Search over pressure for a chosen volume per atom of In3SbP2 (I-4m2)

At which pressure does the volume per atom of In3SbP2 (I-4m2) come to 28.812 Å³, within 0.100 Å³? This was answered with SevenNet-l3i5 calculations in SevenNet. Runs were possible only at 0, 1.5, 3 and 4.5 GPa.

The first run, at 0 GPa, gave 29.666 Å³. The value so far was too high. Since pressure lowers the volume per atom, the next run used 3 GPa, which gave 28.064 Å³. From a straight line through the last two points, the target lay at about 1.6 GPa. A run at the nearest available setting, 1.5 GPa, returned 28.796 Å³. This was within the tolerance, and the search for 28.812 Å³ ended after three runs.